### In search of the right share of Te replaced by Sb: the lattice parameter a of Te (P3_121)

At which share of Te replaced by Sb does the lattice parameter a of Te (P3_121) reach 4.329 Å, within 0.003 Å? Calculations with PBEsol in the unnamed plane-wave code are used to answer this question. Calculations are available only at the following settings: 0, 1.85, 3.7 and 5.56 %.

Starting at 3.7 % gives a value of 4.342 Å. Because the value is above the target and its trend is not yet known, the next run is placed at 5.56 %. It gives 4.373 Å. The step took the value further from the target, so 1.85 %, on the opposite side, is tried next. It returns 4.330 Å. That is close enough to the target of 4.329 Å, so the search stops after three runs.